# Finding the biaxial strain in the (001) plane that gives ZnF2 (rutile) a wanted volume per atom

At which biaxial strain in the (001) plane does the volume per atom of ZnF2 (rutile) reach 11.88 Å³, within 0.02 Å³? To answer this, calculations with PET-OMAD-S in UPET 0.3.1 are run at several settings. The calculations, however, can only be carried out at 0, +1, +2 and +3 %, and at no other settings.

A first calculation at 0 % returns 11.63 Å³.

The result up to this point is too low. It is known that stretching a crystal usually gives it more volume, so the setting has to be shifted accordingly, and with +2 % the calculation gives 11.88 Å³.

This meets the target of 11.88 Å³ within the tolerance, and so the search is finished.